The task is to find, among 15 films that contain hafnium, a crystal whose density of states near the Fermi level is 0.866 states/eV per atom, with a tolerance of 0.040 states/eV per atom. Each candidate is calculated in turn using PBEsol in the unnamed code.

For each candidate, the mean nearest-neighbour distance is already known from previous calculations. These values are collected below.

```
candidate	crystal structure	film	mean nearest-neighbour distance (Å)
HfCr2(10-10)	P6_3/mmc	4.3 Å	2.3963
LiHf2Cd(110)	–	9 Å, Li at the surface	2.8977
ZrHfSi2(010)	P2_1/c	13.8 Å	2.5539
Hf3Si2(101)	P4/mbm	6.4 Å	2.5912
Hf3Ge2(100)	P4/mbm	10.6 Å	2.6804
Hf3TiC4(110)	P4/mmm	9.1 Å	2.1997
Hf2Au(110)	I4/mmm	4.5 Å	2.7605
ZrHfCo4Si4(010)	C2/m	7.4 Å	2.3146
HfTi2CN2(010)	Imm2	8.7 Å	2.0771
HfTi4N4(001)	I4/m	8.4 Å	2.0380
HfNbCN(11-20)	R3m	6.3 Å	2.1111
HfB2(11-20)	P6/mmm	7.8 Å	1.9961
HfTa4C5(100)	C2/m	18.2 Å	2.1561
ZrHf(11-20)	WC type	4.8 Å	2.9378
HfTaC2(11-20)	R-3m	8.0 Å	2.1591
```

Among films that contain hafnium, a larger mean nearest-neighbour distance has mostly gone together with a higher density of states near the Fermi level in earlier results, and this is used to choose among the candidates. The first candidate is ZrHf(11-20), whose density of states near the Fermi level comes out as 1.304 states/eV per atom. The result is above the target. We therefore move to a smaller mean nearest-neighbour distance and take Hf3Si2(101) (2.5912 Å), which gives 0.872 states/eV per atom. This is the crystal that was sought, so the search stops after two runs.